The task was to find which of 9 crystals of three elements had a formation energy of -1.5188 eV/atom, within 0.0600 eV/atom. The formation energy was calculated with PBEsol in Quantum ESPRESSO for one candidate at a time. The mean atomic mass of each candidate was already known and is listed in the following table.

```
candidate	mean atomic mass (u)
MnPtGe (P4_2/mmc)	107.55
ZrRhAs (half-Heusler)	89.69
TiSiO4 (I-4m2)	23.32
Co3Pt2Re3 (Amm2)	140.70
LiZr2S4 (C2/m)	45.38
Hg5Se4S (R3m)	135.09
Na2CdCl4 (Pbam)	42.88
AlIn2N3 (Cm)	49.77
CoCuAg (P3m1)	76.78
```

For crystals of three elements, earlier results had shown that a higher mean atomic mass mostly went with a higher formation energy. The next candidate was chosen with this in mind.

The first candidate was MnPtGe, with a calculated formation energy of -0.1836 eV/atom. This was too high, so a crystal with a lower mean atomic mass was chosen next: AlIn2N3, whose mean atomic mass was 49.77 u. It gave -0.4531 eV/atom. The value was too high. The next candidate therefore had a lower mean atomic mass: TiSiO4, with 23.32 u, which gave -2.9113 eV/atom. A linear estimate from the last two results placed the target at a mean atomic mass of about 38.30 u. The nearest candidate left was Na2CdCl4 (42.88 u), which gave -1.5468 eV/atom. Since this was close enough to -1.5188 eV/atom, this crystal was the one looked for and the search ended after four runs.